The question is which strain along [11-20] under uniaxial stress gives GaP (wurtzite) a minimum direct gap of 1.278 eV, to within 0.010 eV. I answered it with PW91 calculations in Elk. The structures were relaxed with PBEsol beforehand. Runs are only available at 0, +0.8, +1.6 and +2.4 %.

I started at +2.4 % and got 1.117 eV. The value from the first run, at the edge of the available settings, is too low. That leaves one direction only, and +0.8 % gives 1.284 eV. 1.284 eV at +0.8 % is close enough to 1.278 eV. That took two runs.